Searching crystals of space group C2 for a chosen shear modulus

The goal is a crystal with a shear modulus of 12.5 GPa, within 3.0 GPa, from a pool of 9 crystals of space group C2. Calculations with PET-OMat-S, run in UPET, check the candidates one by one. Earlier calculations give the volume per atom of each candidate, as listed below.

```
candidate     volume per atom (Å³)
Ta4As3P                     17.187
Cd2CuAg3I8                  38.779
HfAg2WO6                    16.879
Al3Cu2Ag                    14.672
V4Si7Ge                     13.078
In2CuAgSe2S2                25.162
Al2GaIn2P5                  22.869
Ti4Al3Si4Ge                 15.233
In2CuAuSn6                  25.328
```

Among crystals of space group C2, a larger volume per atom has mostly gone with a lower shear modulus in earlier results, and the search uses this to pick candidates.

We begin with Al3Cu2Ag. Its shear modulus comes out as 28.9 GPa. The result lies above the target. We move to a crystal with a larger volume per atom, Ta4As3P (17.187 Å³), and get 99.9 GPa. Against the rule of thumb, Ta4As3P takes us further from the target. The volume per atom is evidently not the only thing that counts, and the search continues. Since the result is too high, the search turns to In2CuAuSn6, whose volume per atom is larger at 25.328 Å³. Its result is 13.3 GPa. This is the crystal the search was looking for, found after three runs.